### Share of Cu replaced by Ag as a means of adjusting the mean nearest-neighbour distance of ScHfCu2 (P4/mmm)

The question was at which share of Cu replaced by Ag the mean nearest-neighbour distance of ScHfCu2 (P4/mmm) comes to 2.911 Å, within 0.008 Å. We answered it with PBEsol calculations in VASP 6.6.1. The calculations are limited to 0, 25, 75 and 100 %.

A first calculation at 25 % yielded 2.779 Å.
The value was too low, but one run cannot show the direction. We therefore ran a second calculation at 100 % and obtained 2.916 Å.
This meets the tolerance. In total, the search required two runs.
From interpolation between the runs, exactly 2.911 Å corresponds to about 97.3 %.